Which of the crystals of three elements has the wanted minimum direct gap?

The task is to find, among 9 crystals of three elements, a crystal whose minimum direct gap is 1.872 eV. A deviation of 0.080 eV is allowed. The calculations use HSE06 in the unnamed code, one crystal after another. The atomic positions and cells had already been relaxed with PBE. The mean atomic mass is known in advance for each crystal. Here are the values.

\begin{tabular}{lr}
\hline
candidate & mean atomic mass (u) \\
\hline
Al3InO6 (R-3) & 29.2 \\
YInN2 (P4/nmm) & 57.9 \\
LiAuO (I4/mmm) & 73.3 \\
YGa2N3 (Immm) & 45.1 \\
CuScO2 (P6\_3/mmc) & 35.1 \\
Ge2Sn3O10 (Cmmm) & 44.1 \\
YNbO4 (Cmmm) & 41.0 \\
ScInN2 (P4/nmm) & 46.9 \\
Y3GaN4 (R-3m) & 49.1 \\
\hline
\end{tabular}

What do earlier results tell us? For crystals of three elements, the minimum direct gap is mostly smaller when the mean atomic mass is higher. We pick candidates with this in mind.

The search begins with YNbO4, which gives 3.882 eV. The value exceeds the target. Next is YInN2, with a higher mean atomic mass, namely 57.9 u. The calculation gives 1.842 eV. This crystal is the one we were looking for.